Tuning the lattice parameter c of La2TiPbO6 (R-3) by pressure

Question: at which pressure does the lattice parameter c of La2TiPbO6 (R-3) reach 14.02 Å, within 0.02 Å? Calculations with PBE in CP2K 2026.2 are used to answer it. Only the following settings can be checked: 0, 1.5, 3 and 4.5 GPa.

At 0 GPa, the starting point, the result is 14.18 Å.

The value so far is too high. Since pressure usually shortens the lattice parameters, the next run moves to 1.5 GPa, which gives 14.06 Å.

The trend is right but the step was too small, so 4.5 GPa was tried next, giving 13.86 Å.

Between 1.5 GPa and 4.5 GPa the target is crossed. A run at 3 GPa gives 13.96 Å.

No available setting meets the target. Neighbours 1.5 GPa and 3 GPa bracket 14.02 Å, yet both miss the tolerance. Closest: 1.5 GPa, at 14.06 Å. Linear interpolation puts the target at about 2.1 GPa.